We want to find the biaxial strain in the (001) plane at which IrMoO5 (Amm2) has a mean nearest-neighbour distance of 1.9072 Å, to within 0.0020 Å. The calculations are done with PBEsol in Quantum ESPRESSO. The runs can only be carried out at the following settings: 0, +1.2, +2.4 and +3.6 %.

At 0 %, the first calculation gives 1.8810 Å. Known from physics: stretching a crystal usually moves its atoms apart. With the current value too low, the search moves to +1.2 % and obtains 1.8958 Å. Drawing a straight line through the last two results, we expect the target near +2.1 %. The closest setting we can use is +2.4 %. It gives 1.9085 Å. That is close enough to the target, and no further run is needed.